Among 9 crystals that contain antimony, we look for one with a formation energy of -1.992 eV/atom within 0.090 eV/atom, calculating the formation energy with PBE+U in VASP for one candidate at a time.

The mean atomic mass of each candidate is already known and appears in the following table.

| candidate | mean atomic mass (u) |
|---|---|
| Gd2Ir12Sb7 (P-6) | 165.40 |
| V3Mn2Sb3O14 (R-3m) | 38.73 |
| MnSbO2F2 (C2/c) | 41.12 |
| V2Ag3SbO6 (C2/m) | 53.60 |
| MnSb2F8 (P2_1/c) | 40.95 |
| Nb3Cr2Sb3O14 (R-3m) | 44.18 |
| Mn2Sb2O7 (Fd-3m) | 42.31 |
| Gd9W4Sb (P6_3/mmc) | 162.31 |
| V2SbO6 (P4_2nm) | 35.52 |

Among crystals that contain antimony, a higher mean atomic mass mostly goes with a higher formation energy, according to earlier results. The search uses this to pick the next candidate. For the first candidate, Gd2Ir12Sb7, the calculation yields -0.141 eV/atom. The value exceeds the target, so we move to V2Ag3SbO6, whose mean atomic mass of 53.60 u is lower. It gives -1.508 eV/atom. To bring the result down, we take a crystal with a lower mean atomic mass, namely V2SbO6 at 35.52 u. Its result is -2.319 eV/atom. From a linear estimate through the last two results, the target lies at a mean atomic mass of about 42.81 u. The closest remaining crystal, Mn2Sb2O7 (42.31 u), gives -1.946 eV/atom. With this value within the tolerance, the search has found its crystal after four runs.